The aim is to find the strain along [0001] under uniaxial stress that gives Zn4TeSeS2 (P3m1) a volume per atom of 23.68 Å³, to within 0.03 Å³. Runs with PET-OMat-S in UPET 0.3.1 settle the question. Runs are available only at the following settings: 0, +1.5, +3 and +4.5 %.

The first calculation is done at 0 % and comes out at 23.31 Å³. Going to +3 % is the natural next step, because the value is too low and stretching a crystal usually gives it more volume. The run at +3 % gives 23.68 Å³. That is within the tolerance, so the search ends here.